The maximum zone-centre vibration frequency of InCuO2 (R-3m) should reach 594.3 cm⁻¹, within 6.0 cm⁻¹. The share of In replaced by Al needed for this is found by MACE-MPA-0 calculations in MACE. Calculations are available only at 0, 33.3, 66.7 and 100 %.

A first run at 66.7 % gives 677.8 cm⁻¹.

Too high, and the direction is not yet known. A probe at 100 % gives 722.4 cm⁻¹.

A straight line through the last two runs reaches the target at about 4 %. The nearest available setting, 0 %, gives 595.1 cm⁻¹.

With the target of 594.3 cm⁻¹ met within tolerance, no further run is needed. The search took three runs.